## Finding the biaxial strain in the (0001) plane that sets the density of Ge7Sn (R3m)

Which biaxial strain in the (0001) plane brings the density of Ge7Sn (R3m) to 5.03 g/cm³? We accept results within 0.02 g/cm³. Each run is done with MACE 0.3.16 at the MACE-MPA-0 level. Runs can be done at -1.5, 0, +1.5 and +3 % and nowhere else. Any answer has to come from one of these settings.

Run 1 is at 0 % and gives 5.26 g/cm³.

The search stands at a value that is too high. It is known that stretching a crystal usually lowers its density. Following that, the next setting is +1.5 %. It gives 5.15 g/cm³.

From a linear estimate, the target lies at about +3.1 %. We pick +3 %, the nearest available setting, and get 5.04 g/cm³.

That is within the tolerance of the target. The search ends here.